# A search among crystals of space group R3m for a given mean nearest-neighbour distance

The aim is to identify, among 12 crystals of space group R3m, one with a mean nearest-neighbour distance of 2.5862 Å within 0.0300 Å. The candidates are calculated one after the other with PBE+D3(BJ) in CP2K. Values of the mean atomic mass, known beforehand for every candidate, are collected in the following table.

```
candidate	mean atomic mass (u)
La4Te3S3	103.46
Ga3In2Bi2As3	108.15
CdSnAsP	84.25
Sb2TeSeS	96.43
AlInAs2	72.91
Cs2ZnSeSO6	48.93
GeSnCO	54.84
GaInCdO4	51.56
Ga2SbAs	84.03
Ga5Sb4As	91.06
Al5Sb4As	69.69
AlGaIn2P4	56.28
```

The choice is guided by a trend seen in earlier results for crystals of space group R3m: among them, a higher mean atomic mass mostly goes with a larger mean nearest-neighbour distance.

A value of 2.8779 Å results for Sb2TeSeS, the first candidate. Since the value exceeds the target, a candidate with a lower mean atomic mass is chosen, namely AlInAs2 (72.91 u). The calculation yields 2.5017 Å. A straight line through the last two points meets the target at a mean atomic mass of about 78.19 u. The candidate nearest to this among those left is Ga2SbAs (84.03 u), which gives 2.5180 Å. Since the value falls short of the target, a candidate with a higher mean atomic mass is chosen, namely Ga5Sb4As (91.06 u). The calculation yields 2.6030 Å. The result lies within the tolerance of the target, so this is the crystal that was looked for, and the search is concluded after four runs.